### Which of the crystals that contain aluminium has the wanted minimum optical phonon frequency

Our goal is a crystal with a minimum optical phonon frequency of 166 cm⁻¹, allowing 3 cm⁻¹ either way. There are 10 crystals that contain aluminium to choose from, and each calculation, done with r2SCAN in VASP 6.6.1, covers one of them.

The table below lists the volume per atom of each candidate, known from earlier calculations.

```
candidate     structure  volume per atom (Å³)
AlInAsP          Pmn2_1                24.187
AlCuAg             P3m1                14.764
SrAl4            I4/mmm                22.195
Al2In         CdI2 type                19.462
Al2Cu             P-3m1                14.255
AlTlAsP             R3m                25.079
AlBSb2              R3m                23.827
AlTlAsP            P3m1                24.977
KAlC2O6             R-3                11.371
LuAlAu     half-Heusler                22.619
```

Among crystals that contain aluminium, a larger volume per atom has mostly gone with a lower minimum optical phonon frequency in earlier results, which tells us where to look. As a first try we take SrAl4. The calculated minimum optical phonon frequency is 64 cm⁻¹. Being below the target, the result points to a smaller volume per atom. For Al2Cu (volume per atom 14.255 Å³), the calculation gave 165 cm⁻¹. That matches the target of 166 cm⁻¹, so the search ends with this crystal.